The question for Y2AlIn2N5 (Imm2) is at which pressure its band gap reaches 1.41 eV, within 0.01 eV. We answer it with LDA calculations in CP2K. We did not relax the structures with the same method. They had been relaxed with PBE before these calculations. The calculations can be done at 0, 3, 6 and 9 GPa and at no other settings.

Our first calculation was done at 0 GPa. It gives 1.30 eV. The first run already used the setting at the end of the range, and its value came out too low. Only settings on one side remain, so the next run used 6 GPa, which gave 1.51 eV. The last two runs define a straight line that crosses the target at about 3.1 GPa. At 3 GPa, the closest setting we can use, the result is 1.41 eV. This result is inside the tolerance, so the search is complete.